TaCd2N3 (C2/m): setting the formation energy through the choice of share of Cd replaced by Zn

I searched for the share of Cd replaced by Zn that gives TaCd2N3 (C2/m) a formation energy of −0.49 eV/atom, accepting a deviation of 0.01 eV/atom. All runs used r2SCAN with the unnamed code. It should be said that the calculations are restricted to 0, 25, 50 and 100 %.

At 50 %, the calculation gives −0.38 eV/atom. That is too high, and a single run does not show which way to go, so the next run was at 25 %. It gave −0.33 eV/atom. The direction was wrong, so I tried 100 % on the other side instead, which gave −0.49 eV/atom. This agrees with −0.49 eV/atom within the tolerance, so no further runs are needed.

Below is a summary of every run mentioned above, listed in the order in which it was made.

```
share replaced (%),formation energy (eV/atom)
50,-0.38
25,-0.33
100,-0.49
```